Goal: a uniaxial stress of −8.42 GPa for GaAlN2 (P3m1), within 0.80 GPa, by varying the strain along [0001] under uniaxial stress. All runs use PBEsol in VASP. Calculations can be run at -2.4, -1.2, +1.2 and +2.4 % and at no other settings.

Starting at +2.4 %, the result is 8.32 GPa. The current value is too high. Since more stretching needs more tensile stress, the next run uses +1.2 %, which gives 4.16 GPa. The linear estimate from the last two runs is about −2.4 %. The next run uses the nearest available setting, −2.4 %, and gives −8.00 GPa. This meets the target −8.42 GPa within the tolerance. The search ends here, after three runs.